Among 10 crystals of space group R-3m that contain phosphorus, we look for one with a density of states near the Fermi level of 0.426 states/eV per atom, within 0.020 states/eV per atom, calculating each candidate separately with PBEsol in SIESTA.

Earlier calculations give the volume per atom for every candidate, as shown in the table.

```
candidate	volume per atom (Å³)
P	15.23
Zr4HfP3C2	15.72
K4PbP2	36.96
In2SbP	24.24
Mg2Ni3P	12.55
Ga2SbP	20.14
K4SnP2	35.50
MgSiP2	16.59
Li4PbP2	19.24
Al2SbP	19.56
```

Earlier results indicate that, for crystals of space group R-3m that contain phosphorus, the density of states near the Fermi level is mostly higher where the volume per atom is larger. The choice of candidates follows this pattern.

1. We start with K4SnP2, which gives 0.875 states/eV per atom.
2. The result lies above the target. The next candidate therefore has a smaller volume per atom: Ga2SbP, at 20.14 Å³, which gives 0.421 states/eV per atom.

With this result, the search has found its crystal after two runs.